We looked for a maximum zone-centre phonon frequency without LO shift of 529 cm⁻¹, within 20 cm⁻¹, among 13 crystals of space group P4/mmm. One candidate at a time was calculated with PBEsol in VASP 6.6.1.

For each candidate, the mean nearest-neighbour distance has been calculated previously. The values are collected below.

```
candidate  mean nearest-neighbour distance (Å)
ZrNbN2                                    2.23
TaAl4W                                    2.70
Ag2PdBr4                                  2.59
GaInSbN                                   2.58
Ba2TaGaO6                                 2.14
Ca6SiSnO2                                 2.55
RbScHf2O6                                 2.11
Cs2NbSbO6                                 2.22
TiRu2Mo                                   2.62
Cu2PtRh                                   2.55
Fe2NiRu                                   2.44
CoPtSn4                                   2.69
Hg2Pd                                     2.78
```

Earlier results for crystals of space group P4/mmm show that those with a larger mean nearest-neighbour distance mostly have a lower maximum zone-centre phonon frequency without LO shift. This trend guides the choice of candidates. The first candidate was TiRu2Mo, with a maximum zone-centre phonon frequency without LO shift of 284 cm⁻¹. The value was too low. The next candidate, ZrNbN2, has a smaller mean nearest-neighbour distance of 2.23 Å, and it gave 535 cm⁻¹. The target was reached with ZrNbN2, at 535 cm⁻¹.